Runs with PBEsol in VASP are used to find the biaxial strain in the (0001) plane at which the mean nearest-neighbour distance of Bi4TeSe3 (R-3m) equals 3.051 Å within 0.002 Å. Calculations are available only at the following settings: -1, 0, +1 and +2 %.

The search begins at −1 %, with a result of 3.040 Å.
So far the result is too low. It is known that stretching a crystal usually moves its atoms apart. The search therefore continues with +1 % and obtains 3.060 Å.
From the last two runs, a linear estimate gives about +0.1 %. The closest available setting, 0 %, yields 3.050 Å.
Here the result meets the tolerance, and the search ends.

Each run mentioned so far appears in the table below, listed in the order of calculation.

```
strain (%)  mean nearest-neighbour distance (Å)
−1                                        3.040
1                                         3.060
0                                         3.050
```